Our goal is a Fermi velocity of 10.2 ×10⁵ m/s, within 0.3 ×10⁵ m/s, among 13 crystals that contain copper. We run PBE+D3(BJ) in CP2K 2026.2 on one candidate at a time. Earlier calculations give the mean nearest-neighbour distance for each of the candidates, as listed below.

| candidate | structure | mean nearest-neighbour distance (Å) |
|---|---|---|
| CuCl2 | P4/mmm | 2.2576 |
| CuPbPF | P4/mmm | 2.2931 |
| Cu3Bi | Fm-3m | 2.7411 |
| Al3Cu | I4/mmm | 2.7339 |
| Al2Cu | Immm | 2.6649 |
| In2Cu | I4/mmm | 2.8431 |
| CuSnO2 | Pm | 2.0900 |
| LiCu2 | P6/mmm | 2.4088 |
| MgCuSn | half-Heusler | 2.6870 |
| In2Cu | CdI2 type | 2.7132 |
| CuGePF | P4/mmm | 2.2246 |
| Cu2AsBr | P3m1 | 2.3396 |
| CuAu2 | P-3m1 | 2.6575 |

Within crystals that contain copper, earlier results link the two properties. Crystals with a larger mean nearest-neighbour distance mostly have a higher Fermi velocity, and we pick the next candidate with this in mind.

The first candidate is CuSnO2, and its Fermi velocity comes out as 3.9 ×10⁵ m/s.

Since the result is too low, the next candidate should have a larger mean nearest-neighbour distance. We take CuAu2 (2.6575 Å) and get 11.3 ×10⁵ m/s.

That is too high, so we move to a crystal with a smaller mean nearest-neighbour distance: LiCu2, at 2.4088 Å. It gives 10.0 ×10⁵ m/s.

Its value is close enough to 10.2 ×10⁵ m/s, which makes it the crystal we wanted. The search took three runs.